At which strain along [100] under uniaxial stress does the band gap of In2SiGeO7 (Cm) come to 2.431 eV, within 0.006 eV? This is answered with PBEsol in Quantum ESPRESSO. Runs are available only at -1.5, -0.75, 0, +0.75 and +1.5 %.

The first setting is −0.75 %. It gives 2.489 eV. This is too high. One run does not show which way to go. So a second run is made at +0.75 %. It gives 2.447 eV.

A straight line through the last two points crosses the target at about +1.32 %. The run at +1.5 %, the nearest setting, gives 2.418 eV. Between +0.75 % and +1.5 % there is no further setting. The target of 2.431 eV falls between their results, but neither lies within the tolerance. So the search stops here. The closer one is +1.5 %, giving 2.418 eV. A linear estimate places the target at about +1.16 %.